## Selecting a crystal with a set Young's modulus from crystals of three elements

The search covers 11 crystals of three elements and looks for a Young's modulus of 128.2 GPa within 10.0 GPa. Each candidate is calculated in turn with PBEsol in VASP 6.6.1. Earlier calculations give the volume per atom of each candidate:

| candidate | volume per atom (Å³) |
|---|---|
| ScInO3 (cubic perovskite) | 12.91 |
| Ti2Al3Co (P4mm) | 14.41 |
| YAsO4 (I4_1/amd) | 13.09 |
| SrWS4 (I4_1/a) | 25.36 |
| Si2SnC3 (P3m1) | 12.13 |
| CoNiPd2 (Pmm2) | 12.66 |
| TaMo2B6 (R-3m) | 8.80 |
| Mg6TeSe5 (P31m) | 27.23 |
| LiAuGe (P6_3/mmc) | 16.25 |
| Zn3Te2Se (Imm2) | 26.00 |
| B2SbAs (P3m1) | 15.75 |

Within crystals of three elements, candidates with a larger volume per atom have mostly shown a lower Young's modulus in earlier results, which directs the selection. Mg6TeSe5 comes first and gives 37.8 GPa. Too low. A candidate with a smaller volume per atom is next, SrWS4 (25.36 Å³), which gives 31.2 GPa. The step to SrWS4 led away from the target, which shows that volume per atom is only a rough guide. The search proceeds. To raise the result, LiAuGe is tried, with a smaller volume per atom of 16.25 Å³. It gives 64.6 GPa. Since the value is too low, the next candidate is YAsO4, whose volume per atom is smaller (13.09 Å³). Result: 149.3 GPa. A straight line through the last two results puts the target at a volume per atom of about 13.88 Å³. Of the remaining candidates, Ti2Al3Co comes nearest (14.41 Å³) and gives 122.6 GPa. This is the crystal being looked for. The search ends after five runs.